# Search across crystals that contain germanium for a given Young's modulus

Which of the 8 crystals that contain germanium has a Young's modulus of 299.0 GPa, to within 10.0 GPa? The Young's modulus is calculated for one candidate at a time with PET-MAD-S 1.6 in UPET. Earlier calculations give the following values of mean nearest-neighbour distance for the candidates.

```
candidate	mean nearest-neighbour distance (Å)
Si5GeSnC5 (Pm)	1.955
Ge4Te3Se (Cm)	2.713
NbWSi2Ge2 (P4mm)	2.664
Y2AlGe2Sn (C2/m)	2.842
TaSi4Ge4C (R3m)	2.249
SiGe2SnO8 (Cmm2)	1.846
ZnGeN2 (R3m)	1.869
Ge3C (C2/m)	2.017
```

The choice of candidate is guided by earlier results for crystals that contain germanium: in these, the mean nearest-neighbour distance and Young's modulus mostly move in opposite directions, so a larger mean nearest-neighbour distance points to a lower Young's modulus. The first candidate is TaSi4Ge4C, with a calculated Young's modulus of 89.2 GPa. As the value falls short of the target, a crystal with a smaller mean nearest-neighbour distance is chosen next. This is SiGe2SnO8, at 1.846 Å, and the result is 357.2 GPa. A linear estimate from the last two results suggests a mean nearest-neighbour distance of roughly 1.934 Å. The nearest remaining candidate is Si5GeSnC5, at 1.955 Å, which yields 300.1 GPa. As this falls within the tolerance, the search ends with this crystal after three runs.